The task was to find which of 14 crystals that contain tellurium had a density of 3.392 g/cm³, within 0.100 g/cm³. The density was calculated with MS1 in VASP 6.6.1 for one candidate at a time.

Before the search began, the mean atomic mass of each candidate was known. It is given below.

\begin{tabular}{lr}
\hline
candidate & mean atomic mass (u) \\
\hline
InAuTe2 (I-42d) & 142 \\
CdCu2SiTe4 (I-42m) & 97 \\
ZnBeTeSe (P3m1) & 70 \\
Sn3PbTe4 (Pm-3m) & 134 \\
Al3GaTe2S4 (Cm) & 53 \\
GaAuTe2 (I-42d) & 130 \\
AlGa3Te2S4 (Cm) & 62 \\
BeCdTeSe (P3m1) & 82 \\
Ga2TeS2 (I4\_1md) & 66 \\
AlAuTe2 (I-42d) & 120 \\
CdAu2SiTe4 (I-42m) & 131 \\
Li2CdSiTe4 (I-42m) & 83 \\
SrAg2Te2 (P-3m1) & 112 \\
Mg3ZnTe4 (P-43m) & 81 \\
\hline
\end{tabular}

Earlier results showed a trend for crystals that contain tellurium: those with a higher mean atomic mass mostly had a higher density. This guided which candidate was tried.

I started with CdCu2SiTe4, which gave 5.850 g/cm³.

To bring the value down, a candidate with a lower mean atomic mass was needed. The choice was AlGa3Te2S4, at 62 u, and its result was 3.888 g/cm³.

A linear estimate based on the last two results gave a mean atomic mass of about 53 u. The closest remaining candidate, Al3GaTe2S4 at 53 u, gave 3.371 g/cm³.

This crystal was therefore the one sought, found after three runs.